The aim is to establish, by PBEsol calculations in VASP, the strain along [0001] under uniaxial stress at which the density of Li3Fe3TeO8 (R-3m) equals 4.77 g/cm³ to within 0.01 g/cm³. Only the settings -0.8, 0, +0.8 and +1.6 % are available for calculation.

The first run, at +0.8 %, gives 4.74 g/cm³. The result stands too low, and stretching a crystal usually lowers its density. On that basis 0 % is chosen next and gives 4.77 g/cm³. That is close enough to the target, and the search stops at this point.